### Tuning of Mo4Se7S (P3m1) toward a target effective electron mass by means of the biaxial strain in the (0001) plane

Runs at different values of the biaxial strain in the (0001) plane were performed with GFN1-xTB in tblite in order to bring the effective electron mass of Mo4Se7S (P3m1) to 0.773 mₑ, within 0.003 mₑ. The structures used here were obtained from a previous relaxation with r2SCAN+D3(BJ). Runs are possible at -2, -1, 0, +1 and +2 % only, and no other settings were considered.

The initial run is performed at 0 % and gives 0.791 mₑ. A second run is required because the first value lies above the target and a single point does not indicate the direction. At +2 %, 0.764 mₑ is obtained.

The straight line through the two latest values crosses the target at roughly +1.3 %. Accordingly, +1 % is chosen as the nearest available setting, and 0.772 mₑ is obtained. This is within the tolerance of the target, 0.773 mₑ, and the search was ended after three runs.